This section finds the biaxial strain in the (0001) plane that gives HfSn4Se10 (P-3m1) a strain normal to the plane of 0.928 %. The tolerance is 0.090 %. rev-vdW-DF2 calculations in VASP are used. Calculations can be done at -1, -0.5, +0.5 and +1 % only.

We start at +1 %. The result is -0.968 %. The current result is too low. It is known that a crystal that is stretched in a plane usually gets thinner across it. This points to +0.5 %, which gives -0.472 %. A straight line through the last two runs reaches the target at about -0.91 %. The nearest available setting is -1 %. It gives 0.884 %. This is within the tolerance, so the search ends.